A value of the biaxial strain in the (001) plane is looked for at which the density of TiMoTe4 (P2_1/m) lies within 0.02 g/cm³ of 7.37 g/cm³. The calculations are done in SIESTA with LDA. Runs are restricted to a fixed set of settings, namely -3, -1.5, 0, +1.5 and +3 %.

A value of 7.00 g/cm³ is found in the first run, which is made at +3 %. A value that is too low has been obtained. As stretching a crystal usually lowers its density, the next run is made at 0 %. This run yields 7.26 g/cm³. A linear estimate from the last two runs puts the target at about -1.3 %. Since the nearest setting that can be used is -1.5 %, the next run is made there. It gives 7.36 g/cm³. The result is close enough to the target, 7.37 g/cm³, and no further runs are needed. In total, three runs were made.